The task is to find the pressure that gives TaNbV2Si4 (Pmmm) a lattice parameter c of 7.560 Å within 0.006 Å. Each run is a PBEsol calculation in GPAW 26.7.0. The set of possible settings is fixed: 0, 4, 8 and 12 GPa.

Starting at 0 GPa, the result is 7.572 Å.

So far the value is too high. The next setting follows from the fact that pressure usually shortens the lattice parameters, which points to 4 GPa. Its result is 7.543 Å. Settings 0 GPa and 4 GPa are neighbours, and their results enclose 7.560 Å. Neither is close enough. The nearest result is 7.572 Å, from 0 GPa. Drawing a straight line between the two, the target would be reached near 1.7 GPa.